# Tuning the mean nearest-neighbour distance of HgTe (zinc blende) through the share of Te replaced by S

Our aim is a mean nearest-neighbour distance of 2.566 Å for HgTe (zinc blende), within 0.010 Å, by choosing the share of Te replaced by S. We find the right setting through PET-OMat-S+D3(BJ) calculations done with UPET. For this question, results are available only for 0, 25, 50, 75 and 100 %.

Our starting point is 0 %. There the result is 2.838 Å. Too high at the first, end-of-range setting. That leaves settings on one side only. The next, 25 %, gives 2.694 Å. A linear estimate from the last two runs points to about 47 %. The nearest setting we can use is 50 %, and it gives 2.656 Å. The direction was right, but the target is not yet reached. Going on to 100 %, we obtain 2.564 Å. That lies close enough to the target of 2.566 Å, and the search is complete after four runs.